Which of 9 crystals that contain sulfur has a Debye temperature of 286.83 K, within 5.00 K? Candidates are calculated one at a time with Stillinger-Weber in LAMMPS 22 Jul 2025.

Known values of mean atomic mass for each candidate are given in the table.

```
candidate,mean atomic mass (u)
CdHg3Te2S2 (Cmm2),129.19
CdHgS2 (Pmn2_1),94.28
Hg4SeS3 (Cm),122.19
Cd2HgTeSeS (C2),110.67
Cd2Hg6Te6SeS (Pm),144.06
Cd5Te2Se2S (Imm2),100.73
CdHg3TeS3 (P3m1),117.25
Zn2Cd4SeS5 (P3m1),68.31
Cd5TeSe3S (Pm),95.86
```

The choice was guided by earlier results for crystals that contain sulfur, in which a higher mean atomic mass mostly comes with a lower Debye temperature.

Cd2HgTeSeS is calculated first. Its Debye temperature is 209.27 K. Too low a value calls for a lower mean atomic mass. The next candidate, Zn2Cd4SeS5 with 68.31 u, gives 322.61 K. Because the result is too high, Cd5TeSe3S is calculated next, as its mean atomic mass of 95.86 u is higher. It gives 248.28 K. The value is under the target. Next is CdHgS2, whose mean atomic mass is lower, at 94.28 u. The result is 258.23 K. Based on the results and the rule used to guide the search, the crystal sought should have a mean atomic mass between 68.31 u and 94.28 u. None of the remaining candidates falls within these limits, so the search was stopped. The nearest value came from CdHgS2 (258.23 K).